Calculations with PBE in VASP were used to determine the biaxial strain in the (11-20) plane at which NaNO3 (R-3c) attains a volume per atom of 13.265 Å³, within 0.030 Å³. Within this study, runs can be made at -1.5, -0.75, 0, +0.75 and +1.5 % and at no other setting.

Starting from +1.5 %, we obtain 13.382 Å³.

At this stage the result was too high. It is known that stretching a crystal usually gives it more volume, so 0 % was chosen next, giving 13.111 Å³.

At +0.75 %, the setting closest to the linear estimate of +0.85 %, the result is 13.246 Å³.

This lies within the tolerance, and the search for 13.265 Å³ ended after three runs.